Using PBE+D3(BJ) in VASP 6.6.1, we go through 12 crystals that contain bismuth one at a time, looking for a minimum direct gap of 1.987 eV within 0.080 eV. For reference, these are the mean nearest-neighbour distances of the candidates from earlier calculations.

```
candidate	structure	mean nearest-neighbour distance (Å)
InBi2SbSe6	R3m	2.83
BiF5	I4/m	2.03
Bi2S2ICl	Pmn2_1	2.77
BiTeI	P2_1/c	3.01
BiSbTe3	P2/m	3.05
Bi2BrClO2	Imma	2.60
Bi5SbTe9	Cm	3.07
BiIO	P4/nmm	2.69
Sc4Bi2Te8Se	Cm	2.86
BiAsN2F2	C2/c	1.83
BiSCl	Pnma	2.73
Bi5AsTe3Se3	P3m1	2.97
```

Earlier results for crystals that contain bismuth show that those with a larger mean nearest-neighbour distance mostly have a smaller minimum direct gap. We use this to guide the choice.

The first candidate is BiTeI, and its minimum direct gap comes out as 1.085 eV.

Too low, so we move to a smaller mean nearest-neighbour distance and try Bi2BrClO2 (2.60 Å), which gives 2.621 eV.

A linear estimate from the last two results points to a mean nearest-neighbour distance of roughly 2.77 Å. The closest remaining candidate is Bi2S2ICl, at 2.77 Å, which gives 1.942 eV.

This is the crystal we were looking for, found after three runs.